Sought: the pressure that brings the density of Sb2CO5 (Imm2) to 5.47 g/cm³, within 0.02 g/cm³. Each run uses SevenNet-0+D3(BJ) in SevenNet 0.13.0. The choice is limited to 0, 1.5, 3 and 4.5 GPa, since calculations are possible at these settings and at no others.

Starting at 0 GPa, the result is 5.37 g/cm³. It is known that pressure raises the density. Because the current value is too low, the next run used 3 GPa and obtained 5.58 g/cm³.

A linear estimate puts the target at roughly 1.4 GPa, so the next run is at 1.5 GPa, the closest setting. It gives 5.48 g/cm³. That result is within the tolerance, and the search stops after three runs.

Each run mentioned above appears in the table below, listed in the order it was made.

| pressure (GPa) | density (g/cm³) |
|---|---|
| 0 | 5.37 |
| 3 | 5.58 |
| 1.5 | 5.48 |